To determine the strain along [001] under uniaxial stress at which RbNaS (P4/nmm) attains a volume per atom of 27.755 Å³, within 0.009 Å³, a series of r2SCAN calculations was carried out in GPAW. Only the settings -1, -0.5, 0, +0.5 and +1 % can be examined, as the runs are restricted to these values.

A first run at -1 % produces 27.673 Å³. Because stretching a crystal usually gives it more volume, a result that is too low points to the side of the range where -0.5 % lies, and the run at that setting gave 27.714 Å³. From the last two runs, a linear estimate puts the target at roughly 0.00 %. The closest setting that can be used is 0 %, where the value is 27.756 Å³. This is close enough to the target of 27.755 Å³, and the search ended after three runs.